**Target Young's modulus of MgSe (rock salt): scan over share of Se replaced by Te**

The task was to find the share of Se replaced by Te at which the Young's modulus of MgSe (rock salt) reached 108.0 GPa, within 1.0 GPa. This was answered with calculations using PBEsol in the unnamed plane-wave code. Runs could be carried out only at 0, 16.7, 66.7, 83.3 and 100 %.

We started at 66.7 %, which gave 87.4 GPa. Because the value was too low and one run could not tell the direction, the next run was placed at 100 %. It gave 81.2 GPa. The last step went the wrong way, so the next run was made on the other side, at 0 %. It gave 108.3 GPa. This met the requirement, and no further runs were made. From interpolation between the runs, the setting for exactly 108.0 GPa was estimated at about 1.0 %.